# Search over share of Se replaced by S for a target electron affinity of HfSe2 (single layer)

The question addressed is at which share of Se replaced by S the electron affinity of HfSe2 (single layer) reaches 4.877 eV, within 0.003 eV. This is answered by HSE06 calculations in VASP 6.6.1. The structures used here had been relaxed beforehand with PBEsol. The runs are limited to 0, 16.7, 66.7, 83.3 and 100 %, and no other settings can be calculated.

A first run was made at 83.3 %, giving 4.869 eV. A second run at 16.7 % was needed, because the value was too low and one run alone gives no direction. It yielded 4.804 eV.

Since the last step moved away from the target, a run on the other side, at 100 %, was made and gave 4.886 eV. With 83.3 %, the closest result of 4.869 eV is obtained, but it is not within the tolerance. The target of 4.877 eV is enclosed by the results for the neighbouring settings 83.3 % and 100 %. If a straight line is drawn between these two results, the target is reached at about 91 %.

The table below lists every run described above, in chronological order.

```json
[
  {"share replaced (%)": 83.3, "electron affinity (eV)": 4.869},
  {"share replaced (%)": 16.7, "electron affinity (eV)": 4.804},
  {"share replaced (%)": 100, "electron affinity (eV)": 4.886}
]
```